Let us find, among 12 crystals that contain rubidium, one whose mean nearest-neighbour distance is 1.6380 Å within 0.0400 Å. We calculate the candidates one by one with PBE in VASP.

For every candidate the mean atomic mass is already known. Here it is:

| candidate | structure | mean atomic mass (u) |
|---|---|---|
| Rb3KSeS4 | R3m | 56 |
| RbK3SeO4 | R3m | 38 |
| RbKSr2Cl6 | Cmmm | 51 |
| Rb2O | R-3m | 62 |
| Rb2WO4 | spinel | 60 |
| Rb2CdSe2O6 | R-3m | 49 |
| Cs2Rb2PBr | R-3m | 91 |
| RbW3 | Fm-3m | 159 |
| RbTaO3 | Amm2 | 63 |
| RbC8 | P6/mmm | 20 |
| Rb3KNi2O4 | Amm2 | 48 |
| RbLaZrHfO6 | Amm2 | 59 |

To choose the next candidate, we use a trend from earlier results for crystals that contain rubidium: where the mean atomic mass is higher, the mean nearest-neighbour distance is mostly larger too. As a first try we take Rb2CdSe2O6. The calculated mean nearest-neighbour distance is 2.0296 Å. Since the result exceeds the target, the next candidate has a lower mean atomic mass. This is RbK3SeO4 (38 u), which gives 2.1932 Å. This time the rule of thumb failed: RbK3SeO4 took us further from the target. The mean atomic mass alone does not decide the outcome. Since the result exceeds the target, the next candidate has a lower mean atomic mass. This is RbC8 (20 u), which gives 1.6376 Å. The result is close enough, so the search can stop here with this crystal.